### The band gap of Ba2CaHf3O9 (Amm2) as a function of share of Hf replaced by Zr

At what share of Hf replaced by Zr would the band gap of Ba2CaHf3O9 (Amm2) reach 3.38 eV, within 0.02 eV? Calculations with PBEsol in SIESTA were used to find out. Only a fixed set of settings was available for the simulations: 0, 33.3, 66.7 and 100 %.

The first run, at 0 %, gave 3.58 eV. Since the first run, at one end of the settings, had landed too high, the remaining candidates all lay on one side of it. The calculation at 66.7 % followed and returned 3.28 eV. According to a linear estimate from the last two points, the target lay at about 44 %. The run at 33.3 %, the nearest setting, gave 3.38 eV. With that, the target of 3.38 eV was met, and the search stopped.

The following table gathers the runs described so far, from first to last.

<table>
<tr><th>share replaced (%)</th><th>band gap (eV)</th></tr>
<tr><td>0</td><td>3.58</td></tr>
<tr><td>66.7</td><td>3.28</td></tr>
<tr><td>33.3</td><td>3.38</td></tr>
</table>